# TiWSi4 (Amm2): determination of the strain along [100] under uniaxial stress that yields a specified transverse strain

This section determines the strain along [100] under uniaxial stress required for TiWSi4 (Amm2) to reach a transverse strain of -0.35 % within 0.08 %. All runs were performed in VASP 6.6.1 at the PBEsol level. Runs can be carried out at -2, -1, +1 and +2 % and at no other settings.

The search was started at -1 %, where a value of 0.38 % was obtained. Because a crystal that is stretched in one direction usually shrinks across it, a result that is too high indicates on which side the next setting lies. +1 % was therefore run, giving -0.35 %. This lies within the tolerance, and the search was completed.